Our question is this: which share of Si replaced by Ge brings the density of VW2Si6 (C2/m) to 8.890 g/cm³, to within 0.100 g/cm³? To find out, we run calculations with PBE in CP2K 2026.2. We can only run the calculations at the following settings: 0, 33.3, 50, 83.3 and 100 %. Values in between are not available.

For a start, we try 50 %, which gives 9.228 g/cm³. Too high. To see which way the value moves, we need a second run, this time at 83.3 %. It gives 9.916 g/cm³. With a straight line through the two latest results, we expect the target near 34 %. The nearest setting we have is 33.3 %, and there we get 8.862 g/cm³. This result is within the tolerance, and we are done after three runs.